The aim is to determine the biaxial strain in the (111) plane for which BN (zinc blende) attains an in-plane stress of -11.39 GPa, within a tolerance of 1.00 GPa. The calculations are carried out in Quantum ESPRESSO with PBEsol. Calculations are available only at the following settings: -1, -0.5, +0.5 and +1 %.

The first run, at +1 %, gives 10.16 GPa. So far the result is too high. It is known that more stretching needs more tensile stress. The search therefore moves to -0.5 %, which yields -5.46 GPa. A straight line through the last two runs reaches the target at about -1.07 %. The nearest available setting is -1 %, which gives -11.16 GPa. With this result inside the tolerance, the search is complete after three runs.